# Tuning the volume per atom of Ti4TaNb2Al9 (Pmmm) through the biaxial strain in the (010) plane

Our aim is a volume per atom of 16.04 Å³ for Ti4TaNb2Al9 (Pmmm), within 0.03 Å³, by choosing the biaxial strain in the (010) plane. We find the right setting through LDA calculations done with VASP 6.6.1. Keep in mind that runs are possible at 0, +1, +2 and +3 % and at no other settings.

The first run, at +1 %, gives 15.80 Å³. We know that stretching a crystal usually gives it more volume. With the current value too low, this points to +3 % as the next setting, and the run there gives 16.27 Å³. By a linear estimate through the last two runs, the target lies near +2.0 %. The run at +2 %, the nearest available setting, gives 16.03 Å³. The result is within the tolerance of the target value, so no further runs are needed. In total the search took three runs.